# A target volume per atom for Ge3N4 (P31c): search over the biaxial strain in the (0001) plane

The task is set for Ge3N4 (P31c). At which biaxial strain in the (0001) plane does its volume per atom come to 12.828 Å³, within 0.040 Å³? Calculations with LDA in GPAW are used to answer this. Only the settings 0, +1.5, +3 and +4.5 % are available for runs.

The starting point is +1.5 %. There, 12.585 Å³ is found. The present value is too low. The side to search is set by a known relation: stretching a crystal usually gives it more volume. Accordingly +3 % is used. It yields 12.839 Å³. The result is close enough to 12.828 Å³, and the search is complete.